Goal: an effective electron mass of 0.22 mₑ, within 0.01 mₑ, among 11 crystals that contain aluminium. Method r2SCAN, program unnamed, one crystal per run.

Known values of band gap from previous calculations, per candidate:

| candidate | structure | band gap (eV) |
|---|---|---|
| Al2GaB2As5 | Imm2 | 0.67 |
| LiAl2AgSe4 | I-4 | 2.61 |
| Al3BAsP3 | Pmm2 | 1.09 |
| AlGaBAs3 | P3m1 | 0.53 |
| AlGaBN3 | P3m1 | 3.40 |
| Al2BiAs | P-4m2 | 0.56 |
| AlGa2In2P5 | I-4m2 | 1.80 |
| Al3GaSb3P | Pm | 0.76 |
| CaAlNO | Pmc2_1 | 2.29 |
| ScAlGaInO6 | R3 | 3.85 |
| Al3InN4 | P3m1 | 1.86 |

The choice of candidates relies on earlier results for crystals that contain aluminium, in which a larger band gap has mostly come with a larger effective electron mass.

First candidate: AlGaBAs3. Effective electron mass: 0.12 mₑ.

To bring the result up, AlGa2In2P5 is calculated next, with a larger band gap of 1.80 eV. It gives 0.21 mₑ.

This crystal fits. No further candidates checked.